# Screening crystals that contain manganese for a given net spin moment per atom

This section describes how I searched 8 crystals that contain manganese for a net spin moment per atom of 1.80 μB (within 0.02 μB), computing the net spin moment per atom for each candidate in turn with LDA+SOC in VASP. Prior to these calculations, the crystal structures were relaxed with r2SCAN.

Earlier calculations provide the density of states near the Fermi level for each candidate, as listed in the following table.

```
candidate           DOS within 0.2 eV of the Fermi level (states/eV per atom)
Mn2N (P-31m)                                                              1.0
Mn3Ge (P6_3/mmc)                                                          1.5
MnCu3 (Cu3Au type)                                                        0.9
MnPt3 (Cu3Au type)                                                        0.9
Mn2SiGe (P2_1)                                                            0.9
Mn6AlNi (Pm-3)                                                            1.9
MnAg3 (Cu3Au type)                                                        0.8
MnAu3 (Cu3Au type)                                                        0.7
```

In earlier results for crystals that contain manganese, the ones whose density of states near the Fermi level is higher mostly have a net spin moment per atom that is larger. This trend, which I apply only within crystals that contain manganese, guided the choice. The first candidate is Mn3Ge, whose net spin moment per atom comes out as 1.43 μB. The value is below the target. Moving to a higher density of states near the Fermi level, I calculated Mn6AlNi, whose density of states near the Fermi level is 1.9 states/eV per atom, and found 1.79 μB. This crystal is therefore the one I was looking for.